## Search among crystals that contain arsenic for a target elastic constant C33

This search determines which of 13 crystals that contain arsenic reaches an elastic constant C33 of 79 GPa within 4 GPa. The elastic constant C33 is obtained with MACE-MPA-0 in MACE 0.3.16, for one candidate per run.

The candidates and their mean nearest-neighbour distance, as obtained in earlier calculations:

```json
[
  {"candidate": "MgGeAs2", "structure": "I-42d", "mean nearest-neighbour distance (Å)": 2.52},
  {"candidate": "Al5BAs6", "structure": "P3m1", "mean nearest-neighbour distance (Å)": 2.38},
  {"candidate": "Li4Fe4BiAs3", "structure": "P4mm", "mean nearest-neighbour distance (Å)": 2.52},
  {"candidate": "Al2Ga4SbAs5", "structure": "P3m1", "mean nearest-neighbour distance (Å)": 2.50},
  {"candidate": "Al5GaAs3N3", "structure": "P3m1", "mean nearest-neighbour distance (Å)": 2.08},
  {"candidate": "Al5Sb2As3", "structure": "R3m", "mean nearest-neighbour distance (Å)": 2.51},
  {"candidate": "Li3Ag3SbAs", "structure": "P3m1", "mean nearest-neighbour distance (Å)": 2.67},
  {"candidate": "Mn2Cu2SbAs", "structure": "P4mm", "mean nearest-neighbour distance (Å)": 2.62},
  {"candidate": "Cd2AsCl", "structure": "R-3m", "mean nearest-neighbour distance (Å)": 2.85},
  {"candidate": "Ca3ZrAs2C", "structure": "P-6m2", "mean nearest-neighbour distance (Å)": 2.67},
  {"candidate": "YAsO3", "structure": "R3m", "mean nearest-neighbour distance (Å)": 1.90},
  {"candidate": "ZnBeSi2As4", "structure": "I-42m", "mean nearest-neighbour distance (Å)": 2.32},
  {"candidate": "In3SbAs2", "structure": "P3m1", "mean nearest-neighbour distance (Å)": 2.71}
]
```

Earlier results for crystals that contain arsenic show that those with a larger mean nearest-neighbour distance mostly have a lower elastic constant C33. This guides the choice of candidates.

1. Starting with Mn2Cu2SbAs, the calculation yields an elastic constant C33 of 118 GPa.
2. The value is too high. Cd2AsCl, with its larger mean nearest-neighbour distance of 2.85 Å, is calculated next and yields 66 GPa.
3. Assuming a linear relation between the last two points gives 2.79 Å. The remaining candidate closest to this in mean nearest-neighbour distance is In3SbAs2 (2.71 Å). Its value is 80 GPa.

The value lies within the tolerance around the target of 79 GPa, so this crystal is the one sought.